The task is to find which of 10 crystals that contain boron has a formation energy of −0.318 eV/atom, within 0.030 eV/atom. Single-candidate runs with r2SCAN in VASP 6.6.1 are used.

Earlier calculations give the following values of the mean nearest-neighbour distance for the candidates.

```
candidate	mean nearest-neighbour distance (Å)
AlB3P2N2 (Imm2)	1.70
AlInB2N4 (P-4m2)	1.74
GaB3P4 (Cm)	2.01
Al2B4P3N3 (C2)	1.73
LaCr2B6 (Immm)	1.99
KAu2BN2 (I4/mmm)	1.99
FeRe2B2 (P4/mbm)	2.09
GaIn2B3Sb6 (P3m1)	2.44
In2BBi2P (I-4m2)	2.52
AlAu2BSe4 (I-4)	2.26
```

Among crystals that contain boron, a larger mean nearest-neighbour distance mostly goes with a higher formation energy, according to earlier results. The choice of the next candidate follows this trend.

The search begins with FeRe2B2, for which the calculated formation energy is −0.136 eV/atom. The result is too high. KAu2BN2, with a smaller mean nearest-neighbour distance of 1.99 Å, follows and gives 0.320 eV/atom. With KAu2BN2 the result moved away from the target. The dependence on mean nearest-neighbour distance is only approximate, and further candidates are tried. Since the result exceeds the target, the search turns to Al2B4P3N3, whose mean nearest-neighbour distance is smaller, at 1.73 Å. Its result is −0.291 eV/atom. This meets the target within the tolerance, and the search among the crystals ends here.